Task: find the biaxial strain in the (001) plane at which the mean nearest-neighbour distance of NiPd2PtGe4 (Pm) reaches 2.4202 Å, within 0.0007 Å. Calculations use LDA in SIESTA 5.4.2. Runs are possible at -2.4, -1.6, -0.8 and 0 % only.

We begin at 0 % and get 2.4290 Å. The last result was too high. The next step follows because stretching a crystal usually moves its atoms apart. It is -0.8 %, which gives 2.4249 Å. A linear estimate puts the target near -1.72 %. The run at -1.6 %, the nearest available, gives 2.4201 Å. That meets the target of 2.4202 Å within the tolerance. No further runs are needed.